The volume per atom of Zr3CN2 (P-3m1) should come to 12.17 Å³, within 0.01 Å³. The strain along [1-100] under uniaxial stress that achieves this is sought with PBEsol in Quantum ESPRESSO. Runs are possible only at 0, +0.75, +1.5 and +2.25 %.

A first calculation at 0 % returns 12.12 Å³. Because stretching a crystal usually gives it more volume, a value that is too low calls for a move toward +1.5 %. There the result is 12.21 Å³. By a linear estimate, the target lies near +0.83 %. The next run uses the nearest setting, +0.75 %, and returns 12.16 Å³. Here the search ends, since the result is within the tolerance.